Among 15 films that contain oxygen, one with an electron affinity of 0.873 eV, within 0.200 eV, is sought. Calculations use PBEsol in SIESTA, one candidate per run. The calculations used structures previously relaxed with r2SCAN. The table lists the band gap of every candidate, taken from earlier calculations.

| candidate | crystal structure | film | band gap (eV) |
|---|---|---|---|
| Na2HfZnO4(010) | C2/m | 4.7 Å | 1.189 |
| ScInO3(11-20) | P3m1 | 10.1 Å | 1.823 |
| Al2CO(11-20) | P-6m2 | 6.9 Å | 2.371 |
| BaRu2O6(11-20) | P-31m | 5.3 Å | 0.387 |
| HfTiO4(001) | C2/m | 19.4 Å | 3.134 |
| Cu2O(111) | Pn-3m | 7.2 Å | 0.599 |
| NbCrO4(100) | I-4m2 | 3.9 Å | 0.671 |
| AgReO4(001) | I4_1/a | 11.3 Å | 1.984 |
| BaMgC2O6(11-20) | R-3m | 5.0 Å | 4.139 |
| WSnO4(110) | I4_1md | 9.5 Å | 1.882 |
| NaBiO3(11-20) | R-3 | 11.2 Å | 0.816 |
| CO2(100) | P4_12_12 | 6.0 Å | 4.651 |
| Y2HfO5(001) | Cmcm | 10.8 Å | 3.492 |
| TaInO4(001) | P2/c | 10.3 Å | 2.627 |
| YOF(100) | P4/nmm | 5.7 Å | 3.898 |

Earlier results for films that contain oxygen mostly pair a larger band gap with a smaller electron affinity. The next candidate is chosen on that basis.

Starting with YOF(100), the calculated electron affinity is 0.565 eV. To raise the value, Y2HfO5(001) (band gap 3.492 eV, so smaller) is tried: 0.879 eV. The result lies within the tolerance, so the search stops at this crystal.